This section locates the pressure at which the calculated mean nearest-neighbour distance of LaNbSe4 (P-4m2) equals 2.7297 Å, within 0.0020 Å. All runs use PBEsol in VASP. The accessible settings are restricted to 0, 1.5, 3 and 4.5 GPa.

A first calculation at 0 GPa returns 2.7506 Å.

1.5 GPa is chosen next because the value is too high and pressure usually brings the atoms closer together. This run gives 2.7389 Å.

A linear estimate from the last two points places the target near 2.7 GPa. We run the closest setting, 3 GPa, and obtain 2.7283 Å.

The result is close enough to the target of 2.7297 Å, so no further runs are needed.

All runs described above are listed below in the order performed.

| pressure (GPa) | mean nearest-neighbour distance (Å) |
|---|---|
| 0 | 2.7506 |
| 1.5 | 2.7389 |
| 3 | 2.7283 |